The pressure that gives Cs2LiInI6 (P4/mmm) a chosen lattice parameter a

For Cs2LiInI6 (P4/mmm), the aim is to locate the pressure at which the lattice parameter a equals 5.921 Å within 0.008 Å. The runs below were done with PBE in SIESTA. Calculations for this entry are available only at 0, 0.5, 1 and 2 GPa.

A first calculation at 0 GPa returns 5.966 Å. The value so far is too high, and since pressure usually shortens the lattice parameters, the next setting to try is 1 GPa, which gives 5.879 Å.

A linear estimate from the last two results puts the target near 0.52 GPa, so the next run is at 0.5 GPa, the closest setting available, and gives 5.920 Å. With this the result falls inside the tolerance, so no further runs are needed.